I looked for the strain along [010] under uniaxial stress at which ZrHfTi2O8 (Pm) has a mean nearest-neighbour distance of 1.910 Å, within 0.001 Å. The runs used PET-OMat-S in UPET. Keep in mind that the settings are limited to -0.75, 0, +0.75 and +1.5 %.

The first run, at 0 %, gave 1.914 Å. We are too high at this point. It is known that stretching a crystal usually moves its atoms apart. That points to −0.75 %, which gives 1.908 Å. −0.75 % and 0 % are neighbours among the settings. The target of 1.910 Å lies between their results, but neither is within the tolerance. The closest is −0.75 %, with 1.908 Å. A straight line between the two reaches the target at about −0.50 %.